This section determines the pressure at which the basal-plane lattice thermal conductivity at 300 K of Zr2SN2 (P-3m1) reaches 25.49 W/(m K), within 0.50 W/(m K), using PET-OMAD-S calculations in UPET. Calculations are available only at the settings 0, 2, 4 and 8 GPa.

The opening run is made at 0 GPa and gives 22.99 W/(m K).
The value from the first run, made at the end of the available range, is too low. The search accordingly moves to the settings that remain on one side, beginning with 4 GPa, which gives 28.22 W/(m K).
By a linear estimate through the last two points, the target lies at about 1.9 GPa. The next run therefore uses 2 GPa and gives 25.56 W/(m K).
The target of 25.49 W/(m K) is thereby met within the tolerance, and the search ends after three runs.